Search among crystals that contain germanium for a specified band gap

This section describes a search among 10 crystals that contain germanium for a band gap of 0.38 eV (tolerance 0.09 eV). Candidates were calculated sequentially with revTPSS in VASP. Prior to these calculations, the geometries were optimised with PBEsol. The mean atomic mass of each candidate is already known and is listed below.

| candidate | structure | mean atomic mass (u) |
|---|---|---|
| Hf3GeO8 | P-4m2 | 61.34 |
| Zr3Ge3N8 | R3 | 43.12 |
| Si4GeC5 | P3m1 | 24.50 |
| GePb5C4 | R3m | 115.67 |
| HfTi2GeO8 | Pmm2 | 39.57 |
| SiGe | zinc blende | 50.36 |
| Ge7Pb | P3m1 | 89.45 |
| Sr4Ca4Ge3Sn | Pm | 70.62 |
| Ti4Nb4Si5Ge3 | Pm | 57.59 |
| NiPdSiGe | Pmn2_1 | 66.46 |

Earlier results for crystals that contain germanium show that those with a higher mean atomic mass mostly have a smaller band gap, and this trend was used to guide the choice of candidates. Starting with Si4GeC5, the calculated band gap is 1.49 eV. The value lies above the target. The next candidate, Zr3Ge3N8, has a higher mean atomic mass of 43.12 u and yields 2.29 eV. That Zr3Ge3N8 lies further from the target than expected shows that the mean atomic mass is not all that matters. As the result exceeds the target, we turned to Sr4Ca4Ge3Sn, whose mean atomic mass is higher (70.62 u). The calculated value is 0.39 eV. The search thus ends with this crystal, whose value agrees with the target of 0.38 eV within the tolerance.